# Adjustment of strain along [110] under uniaxial stress to reach the required volume per atom of AlP (zinc blende)

For AlP (zinc blende), the strain along [110] under uniaxial stress was sought at which the volume per atom equalled 20.40 Å³ to within 0.02 Å³. All runs used PBEsol in VASP 6.6.1. No runs could be made outside the settings -1.6, -0.8, 0, +0.8 and +1.6 %.

At 0 %, the initial run yielded 20.47 Å³. It was known that stretching a crystal usually gives it more volume. As the current value was too high, the search moved to −0.8 %, which gave 20.39 Å³. The result met the target of 20.40 Å³ within the tolerance, so no further runs were made.